The aim here is to find the biaxial strain in the (001) plane at which AlInAs2 (P-4m2) has an elastic constant C11 of 120 GPa, within 1 GPa, using PBEsol calculations in Quantum ESPRESSO. Only the settings -1, 0, +1 and +2 % are available for runs in this workflow.

A first calculation at 0 % returns 115 GPa. Too low. A single run cannot indicate the direction of change, so we try +1 % next, which gives 111 GPa. A straight line through the last two runs reaches the target at about −1.2 %. The nearest available setting is −1 %, which gives 119 GPa. As this falls within the tolerance, the search is complete after three runs.